**Tuning the width of the top valence band of CuScO2 (P6_3/mmc) through the pressure**

At which pressure does the width of the top valence band of CuScO2 (P6_3/mmc) come to 0.68 eV, within 0.01 eV? This is determined here by calculations with PBEsol, carried out in the unnamed plane-wave code. Runs can be performed at -2, -1, 0, 0.9, 2.1, 4.5, 9, 15 and 30 GPa, and at no settings in between.

The first run, at 0.9 GPa, gives 0.61 eV. To learn which way the value moves, a second run is made at 4.5 GPa, since the result so far is too low. This run gives 0.64 eV. According to a straight line through the previous two runs, the target lies at about 9.30 GPa. At 9 GPa, the setting closest to this, the calculation gives 0.68 eV. The result lies within the tolerance, and the search is complete after three runs.